Searching crystals that contain cadmium for a given Young's modulus

Here's a search through 10 crystals that contain cadmium for a Young's modulus of 277.1 GPa (tolerance 4.0 GPa). Each Young's modulus is a MACE-MPA-0 calculation in MACE, done one candidate at a time. These are the formation energy values from earlier calculations, one per candidate:

```
candidate            formation energy (eV/atom)
CdSnO3 (R32)                             -1.548
Cd2Ag2AsPO8 (Amm2)                       -1.400
ZnCdGeO4 (Pmma)                          -1.505
Cd5SeS4 (Immm)                           -0.505
Mg4CdTeS4 (R3m)                          -1.124
Mg2ZnCdSe4 (Cm)                          -0.956
MgZn2CdTe4 (P-4m2)                       -0.582
Zn3CdSi2Ge2O12 (P1)                      -1.826
CdHgC2O6 (R-3)                           -1.314
Mn2ZnCdSe4 (Pm)                          -0.549
```

Among crystals that contain cadmium, the earlier data show formation energy and Young's modulus mostly moving in opposite directions: a higher formation energy usually means a lower Young's modulus. The choice of candidates follows that. The first calculation is for Mg2ZnCdSe4. It gives 46.4 GPa. Too low. Moving to a lower formation energy, the next candidate is Zn3CdSi2Ge2O12 (-1.826 eV/atom), which gives 278.3 GPa. It's within the tolerance, so this is the one. Total: two runs.